## Crystals that contain phosphorus: crystal with a given minimum direct gap

We seek, among 10 crystals that contain phosphorus, one whose minimum direct gap is 1.863 eV within 0.050 eV, calculating the minimum direct gap of one candidate at a time with PBE in GPAW 26.7.0. Before these calculations, the structures had been relaxed with PBEsol.

Already available for all candidates is the mean atomic mass:

```
candidate           mean atomic mass (u)
SrZn2P2 (P-3m1)                     56.1
In8AsP7 (Fmm2)                      75.6
Al2InAs2P (P3m1)                    58.3
AlIn3As2P2 (Pm)                     72.9
Al2Ga3AsP4 (Cm)                     46.2
AlGa3P4 (P-43m)                     45.0
Ca2MgP2H4O10 (P-1)                  17.4
Hg2P3Cl (C2/c)                      88.3
Al4Bi2SbP (Pmm2)                    84.8
Al2AsP (Cm)                         40.0
```

Among crystals that contain phosphorus, a higher mean atomic mass has mostly gone with a smaller minimum direct gap in earlier results. The choice of candidate follows this trend.

Run 1, AlIn3As2P2: 0.551 eV. Too low, so a crystal with a lower mean atomic mass is next: Al2InAs2P, with mean atomic mass 58.3 u. It gives 0.926 eV. Linear estimate from the last two results: mean atomic mass about 21.8 u. Closest remaining candidate: Ca2MgP2H4O10, at 17.4 u. Result: 5.854 eV. Estimate (straight line, last two results): mean atomic mass of 50.5 u. Remaining candidate closest to it: Al2Ga3AsP4, 46.2 u. Result: 1.866 eV. The result matches the target 1.863 eV, so this is the crystal looked for. The search stops after four runs.